For GeSn4Te3S2 (I4mm), we seek the pressure at which the density equals 5.81 g/cm³ within 0.01 g/cm³, using SevenNet-l3i5 calculations in SevenNet. For reference, the available settings are 0, 0.5, 1 and 1.5 GPa, and no others.

The first run, at 0 GPa, gives 5.67 g/cm³. The value so far is too low. Since pressure raises the density, the next run moves to 0.5 GPa, which gives 5.74 g/cm³. The last two points define a straight line that meets the target at about 1.00 GPa. At 1 GPa, the closest available setting, the value is 5.81 g/cm³. The value is now close enough to 5.81 g/cm³, and the search ends after three runs.